### A search of crystals that contain tungsten for a given shear modulus

Among 9 crystals that contain tungsten, which has a shear modulus of 42.29 GPa, within 0.70 GPa? We calculate the shear modulus for one candidate after another with MACE-MPA-0+D3(BJ) in MACE.

From earlier calculations, the candidates have the following formation energy:

```
candidate  structure  formation energy (eV/atom)
W2MoSeS5          Cm                      -0.903
WMoTe4            Cm                      -0.176
W3Se5S            Cm                      -0.645
W3SeS5            Cm                      -0.888
W4Te3Se5          Cm                      -0.400
WMoTe4         P-6m2                      -0.180
W2Mo2SeS7         Cm                      -0.928
WMoS4          P-6m2                      -0.972
WS2              R3m                      -0.957
```

The choice is guided by a trend seen in earlier results for crystals that contain tungsten: a higher formation energy mostly comes with a lower shear modulus. A first calculation, for WS2, yields a shear modulus of 37.11 GPa. This is too low, so a crystal with a lower formation energy is tried next: WMoS4, whose formation energy is -0.972 eV/atom. It gives 41.89 GPa. This crystal is the one sought, and the search ends.